The task is to find the biaxial strain in the (0001) plane at which the mean nearest-neighbour distance of MoSeS (P6_3mc) reaches 2.474 Å, within 0.001 Å, using rev-vdW-DF2 calculations in CP2K. Runs are possible at 0, +0.8, +1.6 and +2.4 % only, so the answer has to be one of these settings.

The first run, at 0 %, gives 2.468 Å. It is known that stretching a crystal usually moves its atoms apart. With the current value too low, this points to +1.6 %, and the result there is 2.480 Å. According to a straight line through the two latest runs, the target should be met near +0.80 %. The nearest setting, +0.8 %, gives 2.474 Å. Here the target of 2.474 Å is met within the tolerance, after three runs in total.

All runs described above are listed below in the order in which they were made.

| strain (%) | mean nearest-neighbour distance (Å) |
|---|---|
| 0 | 2.468 |
| 1.6 | 2.480 |
| 0.8 | 2.474 |